The volume per atom of Nb3RuCN2 (I4mm) as a function of pressure, and where it meets the target

We want to find the pressure at which Nb3RuCN2 (I4mm) has a volume per atom of 11.55 Å³, within 0.01 Å³. The runs are done with r2SCAN, using VASP 6.6.1. We should keep in mind that runs can only be made at the following settings: 0, 2, 4 and 6 GPa.

Starting at 0 GPa, we find 11.78 Å³. The value so far is too high. Since pressure lowers the volume per atom, the next setting should lie on the side this indicates, and so we take 4 GPa, which gives 11.62 Å³. A straight line through the last two runs reaches the target at about 5.7 GPa. The nearest available setting is 6 GPa, and it gives 11.55 Å³. This result is within the tolerance, so the search is finished.